Searching crystals that contain aluminium for a wanted shear modulus

The task is to find a crystal among 12 crystals that contain aluminium whose shear modulus is 138.9 GPa. A deviation of 5.0 GPa is allowed. We calculate one candidate after another with MACE-MPA-0 in MACE. For each candidate, the formation energy is already known from previous calculations. The table collects them.

\begin{tabular}{lr}
\hline
candidate & formation energy (eV/atom) \\
\hline
LuYAl2O6 (Fm-3m) & -3.32 \\
LuAl2N3 (Immm) & -1.32 \\
Al8Cu3Ru (C2) & -0.27 \\
AlCuSi2O6 (C2/c) & -2.61 \\
Al2Ni7Ge2 (P-6m2) & -0.36 \\
Mn3Al2Co3N2 (Pmmm) & -0.39 \\
Zn2AlInO5 (P6\_3/mmc) & -2.04 \\
AlCu5Hg2 (I4/mmm) & 0.04 \\
AlInCu2Se4 (P-3m1) & -0.36 \\
Al7CoCu4Ir4 (Cmm2) & -0.54 \\
Li4AlAgAu2 (R-3m) & -0.39 \\
NbAlN2 (R-3m) & -0.99 \\
\hline
\end{tabular}

Among crystals that contain aluminium, a higher formation energy mostly goes with a lower shear modulus. This is known from earlier results. It guides the choice of candidates.

First comes Al2Ni7Ge2. The calculated shear modulus is 56.8 GPa.

Too low. We move to a lower formation energy and choose AlCuSi2O6 (-2.61 eV/atom). The result is 27.1 GPa.

With AlCuSi2O6, the result moved in the wrong direction. The rule of thumb failed here. Other factors besides the formation energy must matter. The search goes on. We are below the target. Next is LuYAl2O6, with a lower formation energy of -3.32 eV/atom. Its result is 137.4 GPa.

The result is close enough to the target. This crystal is the answer.